Out of 9 crystals that contain magnesium, we want the one with a Young's modulus of 82.76 GPa, within 2.00 GPa. Calculations use PET-OMAD-S in UPET 0.3.1 and treat one candidate at a time.

Before starting, it helps to collect what earlier calculations tell us about the volume per atom of each candidate:

| candidate | structure | volume per atom (Å³) |
|---|---|---|
| MgAl2GeN4 | I-4 | 11.08 |
| MgZn3S4 | P-43m | 20.02 |
| Na5Mg | P-62m | 32.97 |
| Mg3As2 | C2/m | 20.98 |
| MgCuBi | half-Heusler | 21.17 |
| Mg3ZnO4 | Cm | 11.88 |
| Mg3BeSe4 | P-43m | 23.54 |
| Li4Mg3ZnAs4 | P-43m | 18.80 |
| Li2MgBi | P4/mmm | 20.50 |

Earlier results for crystals that contain magnesium show that those with a larger volume per atom mostly have a lower Young's modulus. We use this to decide which candidate to try next. The first candidate is Li2MgBi, and its Young's modulus comes out as 64.72 GPa. With the value too low, the next choice is Li4Mg3ZnAs4, which has a smaller volume per atom of 18.80 Å³ and gives 83.25 GPa. The search ends here, since this is the crystal we wanted.